Which of 9 films with (110) faces that contain silver has a surface energy of 1.15 J/m², within 0.02 J/m²? The surface energy was calculated for one candidate at a time with EAM in LAMMPS 22 Jul 2025. The mean nearest-neighbour distance of each candidate is known from earlier calculations and is listed in the table below.

| candidate | crystal structure | film | mean nearest-neighbour distance (Å) |
|---|---|---|---|
| ZrAg5(110) | P4/mmm | 8.3 Å | 2.850 |
| Ag8Au(110) | I4/mmm | 18.2 Å | 2.853 |
| NiAg3(110) | P4/mmm | 8.0 Å | 2.671 |
| Al5NiAg2(110) | Pmm2 | 4.7 Å | 2.697 |
| CoAg(110) | P4/nmm | 7.7 Å | 2.519 |
| MgAg2(110) | C2/m | 11.9 Å | 2.850 |
| NiAg2Pd(110) | Pmmm | 6.9 Å | 2.653 |
| AgPb(110) | CsCl type | 15.5 Å | 3.044 |
| CuAg(110) | P4/nmm | 5.9 Å | 2.558 |

Among films with (110) faces that contain silver, a larger mean nearest-neighbour distance has in earlier results mostly gone together with a lower surface energy, and the search makes use of this. The search begins with CoAg(110), which gives 1.29 J/m². The value lies above the target. NiAg2Pd(110), whose mean nearest-neighbour distance is larger at 2.653 Å, is therefore calculated next and gives 1.16 J/m². The result falls within the tolerance, so this crystal is the one that was looked for, and the search ends after two runs.